# IrPbAsP (P3m1): adjusting biaxial strain in the (0001) plane to reach a set volume per atom

The question was at which biaxial strain in the (0001) plane the volume per atom of IrPbAsP (P3m1) reaches 24.347 Å³, within 0.030 Å³. We answered it with PET-OMat-S calculations in UPET. Only the settings -2, -1, 0, +1 and +2 % were available for the runs.

A first run was made at 0 % and gave 24.724 Å³.

Because stretching a crystal usually gives it more volume and the last result was too high, the next setting followed directly: -2 %. Its run gave 24.354 Å³.

The value was within the tolerance, so we stopped after two runs.